# Which pressure gives Al2GaN3 (C222) the minimum direct gap we want?

The task is to find the pressure at which Al2GaN3 (C222) has a minimum direct gap of 3.352 eV, within 0.003 eV. I use PBEsol in Quantum ESPRESSO for the calculations. For this exercise, runs are possible at 0, 2.5, 5 and 7.5 GPa only.

I start at 2.5 GPa and get 3.295 eV.

Since the result is too low and one run shows no direction, I add a run at 5 GPa. It gives 3.346 eV.

I keep going the same way, to 7.5 GPa, since the last step was right but too short. It yields 3.354 eV.

Close enough: the search finishes here, after three runs in total.